A target lattice parameter c of 5.8481 Å, with a tolerance of 0.0060 Å, is set for ZnRu2Ge (P4/mmm). The required share of Ru replaced by Fe is located by calculations with PBE in VASP. Runs are possible only at the following settings: 0, 25, 50, 75 and 100 %.

The search is started at 0 %, where 6.0843 Å is obtained. The first run was made at one end of the available settings, and its value was too high. Only settings on one side remain, so 25 % was run next. It gave 5.9846 Å.

A straight line through the last two runs reaches the target at about 59 %. The nearest available setting, 50 %, gives 5.8483 Å. At 50 %, the value of 5.8483 Å lies within the tolerance of the target, and the search is ended after three runs.